Which of the 8 crystals that contain scandium has a bulk modulus of 198.44 GPa, within 6.00 GPa? To answer this, candidates were calculated one after another with PET-OMAD-S in UPET.

Values of formation energy for each candidate, taken from earlier calculations, are listed below.

| candidate | structure | formation energy (eV/atom) |
|---|---|---|
| ScRh6Te2C2 | Pm | −0.14 |
| ScP | rock salt | −1.55 |
| Sc4AlInN6 | Pmmm | −1.51 |
| Sc3GaPb | Pm-3m | −0.23 |
| NaScTeS | R3m | −1.44 |
| ScCuS2 | P3m1 | −1.36 |
| YSc2AlN4 | I4/mmm | −1.69 |
| ScHf2N3 | Immm | −2.06 |

Earlier data for crystals that contain scandium suggest that the formation energy and the bulk modulus vary in opposite directions: where the formation energy is higher, the bulk modulus is mostly lower. The choice of candidates followed this pattern.

For the first candidate, NaScTeS, the calculation gave 43.03 GPa. The result lies below the target. The next candidate, ScHf2N3, has a lower formation energy (−2.06 eV/atom) and gave 234.84 GPa. With the result above the target, the search moved to YSc2AlN4, whose formation energy is higher at −1.69 eV/atom, and obtained 195.38 GPa. As the value lies within the tolerance, this is the crystal sought, found after three runs.